### Which strain along [110] under uniaxial stress brings the transverse strain of BeO (P4_2/mnm) to a set value?

You vary the strain along [110] under uniaxial stress for BeO (P4_2/mnm) until its transverse strain comes to 0.38 % within 0.04 %. The calculations run in the unnamed plane-wave code with r2SCAN. Only the settings -2, -1, +1 and +2 % are available for runs.

A first calculation at +1 % gives -0.18 %. So far the result is too low. We know that a crystal that is stretched in one direction usually shrinks across it. This tells us which side to search, and the next run uses -2 %, which gives 0.38 %. This lies within the tolerance, so the search stops.